Which strain along [1-100] under uniaxial stress yields the wanted maximum atomic spin moment for Ti3Co3Si2Ge (P-62m)

The maximum atomic spin moment of Ti3Co3Si2Ge (P-62m) should come to 0.100 μB, within 0.008 μB. The strain along [1-100] under uniaxial stress that achieves this is sought with PBE in VASP. At -1, 0, +1 and +2 % a run is possible, and at no other setting.

A first calculation at 0 % returns 0.061 μB. That is too low. One run cannot show which way to go, so a second one follows at +1 %. It gives 0.102 μB. This lies within the tolerance. Done in two runs.